**Finding the pressure that gives NaZnCO3F (P-6m2) the wanted minimum direct gap**

The task is to find the pressure at which the minimum direct gap of NaZnCO3F (P-6m2) reaches 2.942 eV, within 0.020 eV. We answer this with r2SCAN calculations in VASP. You can pick from 0, 2, 4 and 6 GPa, and no other settings are possible for the runs.

Our starting point is 0 GPa, with a result of 2.818 eV. The first run used the setting at one end of the range, and its result was too low. That leaves only the settings on one side, so the next run uses 4 GPa, which gives 3.059 eV. A linear estimate from the last two runs points to about 2.1 GPa. We take 2 GPa, the closest available setting, and get 2.945 eV. That is close enough to 2.942 eV, and the search ends after three runs.

All runs from this page are collected below, in the order in which they were done.

```
pressure (GPa)	minimum direct gap (eV)
0	2.818
4	3.059
2	2.945
```